A search among crystals of four elements for a given effective hole mass

The aim is to identify, among 13 crystals of four elements, one with an effective hole mass of 2.563 mₑ within 0.070 mₑ. The candidates are calculated one after the other with PBE in CP2K. Earlier calculations provide the band gap for every candidate. These values are collected in the following table.

| candidate | structure | band gap (eV) |
|---|---|---|
| YAlSi2O7 | C2 | 4.789 |
| Al5AsP3N | Cm | 0.337 |
| Hf2GeSnO8 | Cmm2 | 2.189 |
| NaLiTa2O6 | R32 | 2.966 |
| Al4Bi3AsO12 | R3m | 2.626 |
| La2SnPbO6 | I4/m | 1.285 |
| LiCdPO4 | I-4 | 3.136 |
| ZrHfPb2O6 | I4/m | 2.138 |
| ZrSi2GeO8 | P2/m | 1.379 |
| Al2SnPbO6 | Imm2 | 0.560 |
| BaZrFe2O6 | R3 | 1.081 |
| SrHfAl2O6 | Imm2 | 4.103 |
| Y2Si3P4O3 | P-42_1m | 1.302 |

Among crystals of four elements, earlier results indicate that the effective hole mass is mostly larger where the band gap is larger. The candidates are selected with this in mind.

As the first candidate, ZrSi2GeO8 is taken. Its effective hole mass comes out as 1.654 mₑ. Since the value falls short of the target, a candidate with a larger band gap is chosen, namely Al4Bi3AsO12 (2.626 eV). The calculation yields 1.495 mₑ. The result obtained for Al4Bi3AsO12 does not follow the expected trend and moves away from the target. Hence the band gap is not all that counts, and additional candidates are calculated. A crystal with a larger band gap is needed because the last value is too low. The choice falls on SrHfAl2O6 (band gap 4.103 eV), which gives 1.213 mₑ. The calculation for SrHfAl2O6 leads away from the target, contrary to the rule of thumb. Other factors besides the band gap must be involved, and the search is resumed. A crystal with a larger band gap is needed because the last value is too low. The choice falls on YAlSi2O7 (band gap 4.789 eV), which gives 2.532 mₑ. This crystal is therefore the one that was sought, and the search ends.